At which pressure does the density of Al2GaInN4 (P-6m2) reach 5.451 g/cm³, within 0.010 g/cm³? Calculations with PET-OMAD-S+D3(BJ) in UPET answer this. The available runs use 0, 2, 4, 6 and 8 GPa, and nothing lies in between.

At 0 GPa, the first calculation yields 5.389 g/cm³.

So far the value is too low. We know that pressure raises the density. This points to 4 GPa as the next setting, and it yields 5.504 g/cm³.

A straight line through the last two runs reaches the target at about 2.2 GPa. The nearest available setting is 2 GPa, and it gives 5.448 g/cm³.

The run at 2 GPa gives 5.448 g/cm³, which meets the target of 5.451 g/cm³. The search takes three runs.